# Screening crystals that contain barium for a target formation energy

Which of 12 crystals that contain barium has a formation energy of -1.463 eV/atom, within 0.100 eV/atom? The formation energy is calculated with MACE-MPA-0 in MACE, one candidate at a time.

For every candidate, the mean nearest-neighbour distance is already available from previous calculations and is listed below.

```
candidate      structure  mean nearest-neighbour distance (Å)
BaRu2Bi2          I4/mmm                               2.8540
BaPb3O4             I4mm                               2.3682
Ba6SiGeO10         I-42m                               2.1652
BaSr2PbO          P4/mmm                               2.8631
Ba3HfTi2O9          P4mm                               2.1709
Ba4Ge2TeSe4S3         Pm                               2.5777
BaCd2Sb2           P-3m1                               3.0498
BaS2                Immm                               2.4937
Ba2ScSbO6          Fm-3m                               2.2162
BaTaNO2           P4/mmm                               2.2453
Ba4BiPSe            I4mm                               3.1296
BaTiAlBO6             R3                               1.7269
```

Among crystals that contain barium, a larger mean nearest-neighbour distance has mostly gone with a higher formation energy in earlier results, and the search uses this.

BaCd2Sb2 comes first and gives -0.552 eV/atom. The value exceeds the target, so the next candidate has a smaller mean nearest-neighbour distance. BaRu2Bi2, at 2.8540 Å, gives -0.088 eV/atom. The result for BaRu2Bi2 moved away from the target, against the rule of thumb, so the mean nearest-neighbour distance is not all that matters. Since that is too high, BaTaNO2, with a smaller mean nearest-neighbour distance of 2.2453 Å, is next. Result: -2.422 eV/atom. A straight line through the last two results gives a target mean nearest-neighbour distance of about 2.4954 Å. BaS2, at 2.4937 Å, is the closest one left and yields -1.410 eV/atom. This crystal matches the target value -1.463 eV/atom, so the search stops after four runs.